### Finding the biaxial strain in the (0001) plane that gives TaNb2N3 (P-6m2) a chosen in-plane stress

For TaNb2N3 (P-6m2), what biaxial strain in the (0001) plane gives an in-plane stress of 10.673 GPa within 2.000 GPa? Calculations with r2SCAN, done in VASP, will tell us. The calculations can only be run at the following settings: -3, -1.5, +1.5 and +3 %.

To start, we try −1.5 %, which gives −12.565 GPa. The result so far is too low. Since more stretching needs more tensile stress, the next setting should lie on the side that corrects this, so we ran +3 %, which gave 21.013 GPa. From a linear estimate based on the last two runs, about +1.6 % should reach the target. The closest setting available is +1.5 %, giving 11.188 GPa. That is close enough to the target of 10.673 GPa, and no further runs were needed. In total the search took three runs.